This entry documents a search for the thickness of a film with (100) faces at which ZnGeN2 (Pna2_1) attains a band gap of 1.001 eV (tolerance 0.010 eV), using PBE+D3(BJ) in CP2K 2026.2. Structural relaxation was carried out separately, with PBE, before the properties were computed. The search is restricted to the computed settings, namely 5.5, 8.3, 11 and 13.8 Å.

The run at 11 Å, the first of the series, gives 1.041 eV. Being too high, the result calls for a second run. With no direction known from one run, 13.8 Å is chosen, giving 1.008 eV. With 1.008 eV at 13.8 Å, the target of 1.001 eV is met. In total, two runs were required.